The question is at which share of O replaced by S the band gap of Li3AlGa2O6 (C2/m) reaches 2.40 eV, within 0.20 eV. Calculations with PBEsol in Quantum ESPRESSO are used to answer it. Runs can be carried out at 0, 16.7, 50, 83.3 and 100 %, and at no other setting.

Starting at 100 %, the calculation returns 1.43 eV. The opening run, at an outermost setting, returned a value below the target. All remaining candidates lie on one side of it. The search continues with 83.3 %, which gives 1.58 eV.

The right direction is now known, but more is needed. The next run at 16.7 % gives 3.09 eV. A linear estimate from the last two results points to about 47 %. The closest setting that can be used is 50 %. It yields 2.38 eV. This meets the target of 2.40 eV within the tolerance. Four runs were needed in total.